Among 11 crystals of space group Pm-3m, the aim is to find a crystal with a shear modulus of 35.0 GPa, within 3.0 GPa. The calculations use PBEsol in VASP and treat one candidate at a time. For each candidate, the mean nearest-neighbour distance is already known from earlier calculations and is given below.

| candidate | mean nearest-neighbour distance (Å) |
|---|---|
| RbK3F4 | 2.6991 |
| K4H3Br | 3.0308 |
| Ca3ZnO4 | 2.3337 |
| NbIn3N4 | 2.3049 |
| La4SbP3 | 3.0542 |
| ZrHf3C4 | 2.3108 |
| CsNa3Cl4 | 3.0848 |
| MgSn3S4 | 2.8185 |
| Mg3PbSe4 | 2.8377 |
| Rb3LiI4 | 3.5444 |
| Mg3ZnSeS3 | 2.6061 |

Since earlier results for crystals of space group Pm-3m show that those with a larger mean nearest-neighbour distance mostly have a lower shear modulus, the mean nearest-neighbour distance of each candidate offered a guide to where its shear modulus would lie. Starting with K4H3Br, the calculation gives 9.6 GPa. With the value too low, a candidate with a smaller mean nearest-neighbour distance follows. Mg3PbSe4, whose mean nearest-neighbour distance is 2.8377 Å, gives 36.4 GPa. With this, the search has found the crystal it was looking for after two runs.